### A search of crystals that contain zinc for a given formation energy

The task is to find, among 11 crystals that contain zinc, one with a formation energy of −0.4144 eV/atom ± 0.0900 eV/atom. Candidates are calculated one after another with r2SCAN+rVV10 in the unnamed plane-wave code. The following values of volume per atom come from earlier calculations on the candidates.

```
candidate   structure  volume per atom (Å³)
ZnSnSe2         P-6m2                30.387
Mg4Zn2CdO7       C2/m                 9.961
ZnPbS2         P6_3mc                23.693
ScZnPt           Cmcm                16.906
Mg2Zn4Se5S       P3m1                23.048
YZn3C2         P6/mmm                12.747
ZnSeO4         I4_1/a                11.399
ZnSnS2          P-6m2                27.238
Mg4ZnCd2O7         Cm                10.482
Mg3ZnO4        P4/mmm                 9.341
ZnSnTe2         P-6m2                37.356
```

A guide for the search comes from earlier results for crystals that contain zinc. Within this group, a larger volume per atom mostly goes with a higher formation energy.

Starting with ZnSeO4, the calculated formation energy is −1.0162 eV/atom.

The value is too low, so the search turns to a larger volume per atom: ScZnPt, at 16.906 Å³, gives −1.0092 eV/atom.

The value is too low. We move to a larger volume per atom and take Mg2Zn4Se5S (23.048 Å³), which gives −1.0409 eV/atom.

Mg2Zn4Se5S takes the value further from the target, not closer, which shows that the volume per atom is only part of the picture. The search carries on. Since the value is too low, the next crystal should have a larger volume per atom. The choice is ZnSnSe2, at 30.387 Å³, and it yields −0.4379 eV/atom.

This value satisfies the tolerance, and the search among the crystals stops with this one.